**Screening crystals of space group P4/mmm for longitudinal speed of sound**

Which of 10 crystals of space group P4/mmm has a longitudinal speed of sound of 5.886 km/s, within 0.100 km/s? The longitudinal speed of sound is calculated with PET-OMat-S in UPET, one candidate at a time. For each candidate, the mean atomic mass is known in advance:

\begin{tabular}{lr}
\hline
candidate & mean atomic mass (u) \\
\hline
ZnAgPt2 & 141 \\
KPd2As2 & 80 \\
NiRuSi4 & 45 \\
TiTaAl2 & 71 \\
AlNi & 43 \\
TiMnCo4Sn2 & 72 \\
NbZn2Ni9 & 63 \\
AlCo2Cu & 52 \\
GeSnS2 & 64 \\
MnCoNi6 & 58 \\
\hline
\end{tabular}

Earlier results for crystals of space group P4/mmm show that those with a higher mean atomic mass mostly have a lower longitudinal speed of sound. This trend guided the choice of candidates.

1. First, NbZn2Ni9 is calculated: 5.679 km/s.
2. The result falls short of the target. MnCoNi6, whose mean atomic mass is lower at 58 u, follows and gives 5.884 km/s.

This crystal meets the target of 5.886 km/s, so the search stops here.